The goal is a mean nearest-neighbour distance of 2.096 Å for BeS (zinc blende), with a tolerance of 0.002 Å, and the setting we vary is the biaxial strain in the (110) plane. Each run is a PBEsol calculation in VASP. Runs exist for -1.5, -0.75, 0, +0.75 and +1.5 %. Those are the only settings we can pick from.

At -0.75 %, the first calculation comes out at 2.084 Å.

The value so far is too low. We know that stretching a crystal usually moves its atoms apart, so the next setting should lie on the side that corrects this. That points to 0 %, which gives 2.096 Å. So the result falls within the tolerance, and the search is finished after two runs.